For Li3Bi (Fm-3m), the strain along [111] under uniaxial stress giving a maximum zone-centre phonon frequency without LO shift of 332.1 cm⁻¹, with a tolerance of 1.0 cm⁻¹, was searched for. The calculations were carried out at the PBEsol level using VASP. No runs can be carried out except at -2.25, -1.5, -0.75 and 0 %.

The first run, at 0 %, gave 323.1 cm⁻¹.

A value below the target was obtained in the first run, which used a setting at one end of the range. The search is therefore continued on the one remaining side, with -0.75 %. The result is 332.0 cm⁻¹. The tolerance is met, and the search is concluded with two runs in total.